The question is which of 12 point defects in crystals that contain selenium has a change in volume per atom of -1.422 %, within 0.100 %. The change in volume per atom is calculated for one candidate at a time with PBE+D3(BJ) in the unnamed plane-wave code.

Each candidate's distance to the site's neighbours, known from earlier calculations, appears in the following table.

| candidate | crystal structure | defect | mean distance to neighbours (Å) |
|---|---|---|---|
| Mo4SeS7 | P3m1 | Sb-doped, cell of 48 atoms | 2.647 |
| Hf2Te2SeS | Cm | As-doped, cell of 36 atoms | 2.630 |
| TiSn3Se4S4 | P3m1 | Sc-doped, cell of 48 atoms | 2.635 |
| Nb2W2Se3S5 | P3m1 | As-doped, cell of 36 atoms | 2.583 |
| WMoSe2S2 | P-6m2 | 11.1% Sb | 2.578 |
| Sb2Se3 | Pnma | P-doped, cell of 40 atoms | 2.559 |
| Mo4Se3S5 | P3m1 | 20% As | 2.602 |
| Mo3TeSeS4 | Cm | P-doped, cell of 45 atoms | 2.412 |
| TaPt3Se6S2 | Pm | Sb-doped, cell of 36 atoms | 2.734 |
| WTeSe | P6_3mc | P-doped, cell of 24 atoms | 2.410 |
| Zr2TeSe2S | P3m1 | I-doped, cell of 48 atoms | 2.957 |
| PtSnSe3S | P3m1 | P-doped, cell of 24 atoms | 2.388 |

For point defects in crystals that contain selenium, earlier results point to a link: a larger distance to the site's neighbours usually comes with a larger change in volume per atom. The search uses this as a guide. Starting with WMoSe2S2 with 11.1% Sb, the calculation gives 1.738 %. Too high. Next comes P-doped PtSnSe3S, whose distance to the site's neighbours is smaller, at 2.388 Å, and its result is -2.198 %. Drawing a straight line through the two latest results gives a distance to the site's neighbours of about 2.425 Å. Among the remaining crystals, P-doped Mo3TeSeS4 (2.412 Å) is nearest, with a result of -1.009 %. Since the result is above the target, the next candidate has a smaller distance to the site's neighbours. The choice is P-doped WTeSe (2.410 Å), which gives -1.355 %. The target of -1.422 % is met by P-doped WTeSe, at -1.355 %, after four runs.